For Zn2CdO3 (I-4m2), we look for the biaxial strain in the (001) plane giving a volume per atom of 12.989 Å³, accepting results within 0.005 Å³. The calculations use PET-MAD-S 1.6+D3(BJ) in UPET. Calculations can be carried out only at -0.75, 0, +0.75 and +1.5 %, so any answer is restricted to these settings.

We start at -0.75 %, which gives 12.946 Å³. Because stretching a crystal usually gives it more volume and the current value is too low, the workflow selects +0.75 % as the next setting. It returns 13.013 Å³. A straight line through the last two runs reaches the target at about +0.21 %. The nearest available setting is 0 %, which gives 12.987 Å³. This lies within the tolerance, so the search ends.

All runs from this workflow are summarised in the following table, in order of execution.

| strain (%) | volume per atom (Å³) |
|---|---|
| -0.75 | 12.946 |
| 0.75 | 13.013 |
| 0 | 12.987 |